At which share of Pb replaced by Ca does the mean nearest-neighbour distance of PbI2 (CdI2 type) come to 3.133 Å, within 0.004 Å? This is determined below with PBE+D3(BJ) in the unnamed plane-wave code. The settings considered here are restricted to 0, 25, 50, 75 and 100 %.

The first run, at 100 %, yields 3.119 Å. The first calculation used the setting at one end of the range and gave a value below the target. The search was accordingly restricted to the remaining side, where 50 % yielded 3.145 Å. A linear estimate from the last two runs places the target near 73 %. The closest setting available is 75 %, and it yields 3.134 Å. The result is therefore sufficiently close to the target of 3.133 Å, and no further runs were needed.